In this section I try to find which of 8 crystals that contain copper has a Debye temperature of 285.16 K to within 6.00 K, calculating the Debye temperature of one candidate after another with EAM in LAMMPS. From earlier calculations, the volume per atom is available for every candidate, as shown in the following table.

| candidate | volume per atom (Å³) |
|---|---|
| Co2NiCu (I4/mmm) | 11.23 |
| AlCu7Ag8 (P3m1) | 15.14 |
| CoCuAu2 (C2/m) | 14.38 |
| CoNiCuPd (Pmm2) | 12.35 |
| Co2NiCu (Imm2) | 11.27 |
| TiCuAg2 (P3m1) | 16.34 |
| Co3Ni2Cu3 (P2/m) | 11.31 |
| Co3NiCu (R3m) | 11.22 |

Earlier results for crystals that contain copper show that those with a larger volume per atom mostly have a lower Debye temperature, and this trend was used to guide the choice of candidates. The search begins with Co3NiCu, for which the calculation gives 407.53 K. The value is above the target, so the search moves to a candidate with a larger volume per atom. This is CoCuAu2, whose volume per atom is 14.38 Å³, and it gives 227.33 K. As this is too low, a crystal with a smaller volume per atom was needed, so CoNiCuPd (volume per atom of 12.35 Å³) came next and gave 320.72 K. After three runs, the search ends without a match. Judging from the results so far and the rule that guided the search, the crystal we are looking for should have a volume per atom between 12.35 Å³ and 14.38 Å³, yet none of the candidates still untried falls in that range. The closest result came from CoNiCuPd, with 320.72 K.